**Candidates among films with (001) faces with a prescribed ionisation energy**

Among 11 films with (001) faces, one with an ionisation energy of 3.847 eV, within 0.200 eV, was searched for by calculating candidates one by one with PBE in VASP. The band gap of each candidate, known from earlier calculations, is listed in the following table.

| candidate | crystal structure | film | band gap (eV) |
|---|---|---|---|
| MgZnO2(001) | – | 9 Å, Zn at the surface | 1.28 |
| WPbO4(001) | I4_1/a | 9.2 Å | 3.25 |
| MgS(001) | rock salt | 13.1 Å | 2.71 |
| Ba2MnO3(001) | C2/c | 6.3 Å | 0.32 |
| CsI3(001) | Pnma | 10.5 Å | 1.95 |
| KNaTe(001) | Pnma | 9.4 Å | 1.79 |
| ScInO3(001) | C2/m | 19.9 Å | 2.56 |
| HfTiO4(001) | C2/m | 13.0 Å | 3.06 |
| NaMgAs(001) | P4/nmm | 14.4 Å | 0.99 |
| Sc2InN3(001) | Immm | 9.7 Å | 0.74 |
| GeO2(001) | rutile | 7.3 Å | 0.47 |

Among films with (001) faces, a larger band gap has mostly gone with a higher ionisation energy in earlier results. The search was guided by this relation.

1. With CsI3(001) as the first candidate, the ionisation energy is 6.027 eV.
2. Being too high, the value calls for a smaller band gap. For Sc2InN3(001), with 0.74 eV, the result is 3.783 eV.

This crystal is therefore the one sought, and the search ended after two runs.